The aim is a volume per atom of 13.501 Å³ for SiGe5Sn3C9 (P31m), with a tolerance of 0.040 Å³. The required biaxial strain in the (0001) plane is located by a series of PBEsol calculations in VASP. The settings considered here are restricted to -2, -1, 0, +1 and +2 %.

The search is begun at 0 %, where 13.037 Å³ is found. It is known that stretching a crystal usually gives it more volume. With the current value too low, the calculation was therefore repeated at +2 %, which yielded 13.482 Å³. This lies within the tolerance, and the search was concluded after two runs.